## Searching over the pressure for a chosen density of IrO2 (rutile)

Which pressure brings the density of IrO2 (rutile) to 11.26 g/cm³, give or take 0.01 g/cm³? The calculations below, done with RPBE in SIESTA, settle it. Settings other than 0, 1.5, 3 and 4.5 GPa could not be run, so only those values are covered.

Starting at 3 GPa, the result is 11.38 g/cm³. The value so far is too high. Since pressure raises the density, the next setting to try is 0 GPa, which gave 11.26 g/cm³. That matches 11.26 g/cm³ within tolerance, so the search is done.